Which of 15 films with (100) faces has an ionisation energy of 5.78 eV, within 0.07 eV? We calculate the ionisation energy one candidate at a time with PBE in GPAW 26.7.0. The table below lists the band gap for every candidate, taken from earlier calculations.

| candidate | crystal structure | film | band gap (eV) |
|---|---|---|---|
| Ga4AsP2N(100) | – | 8 Å, N at the surface | 1.36 |
| MgZnTe2(100) | Pmn2_1 | 6.7 Å | 2.33 |
| NbCuO3(100) | C2/m | 10.2 Å | 1.40 |
| AlGa2As3(100) | Imm2 | 4.1 Å | 1.74 |
| ZnCd2Se3(100) | I-4m2 | 8.5 Å | 1.41 |
| MgSiO3(100) | C2/m | 15.6 Å | 3.19 |
| Si2Sn(100) | C2/m | 6.2 Å, H-capped | 1.08 |
| CsPbBr3(100) | I4/mcm | 16.6 Å | 2.22 |
| CsLiBr2(100) | P4/nmm | 13.1 Å | 4.20 |
| Zr3Sn2O10(100) | – | 9 Å, Sn at the surface | 0.64 |
| CdSiO3(100) | C2/m | 6.7 Å | 2.30 |
| AlGa2Sb3(100) | Imm2 | 4.4 Å | 1.09 |
| Al3As2N(100) | I-4m2 | 3.8 Å | 0.98 |
| La2SnS5(100) | Pbam | 4.0 Å | 1.28 |
| KLi2PS4(100) | I-42m | 9.8 Å | 2.57 |

Earlier results for films with (100) faces show that those with a larger band gap mostly have a higher ionisation energy, which guides our choice among them.

The first result, for CdSiO3(100), is 6.98 eV.

The result is above the target. Next is Zr3Sn2O10(100), with a smaller band gap of 0.64 eV, giving 5.75 eV.

This is the crystal we were after, which completes the search.